Search over biaxial strain in its plane for a target mean nearest-neighbour distance of HfBrN (single layer)

The aim is a mean nearest-neighbour distance of 2.3342 Å for HfBrN (single layer), within 0.0009 Å, and the biaxial strain in its plane needed for it is determined by calculation (PBEsol, VASP 6.6.1). For this question, results can be obtained at 0, +1, +2 and +3 % only.

A first run was made at 0 %, giving 2.3150 Å. It is known that stretching a crystal usually moves its atoms apart. As the current value is too low, +2 % is chosen for the next run, and a value of 2.3273 Å is obtained.

Drawing a straight line through the last two results gives about +3.1 % for the target. At +3 %, the nearest setting available, 2.3338 Å was found. As the target is reached within the tolerance, the search is stopped. Three runs were made in all.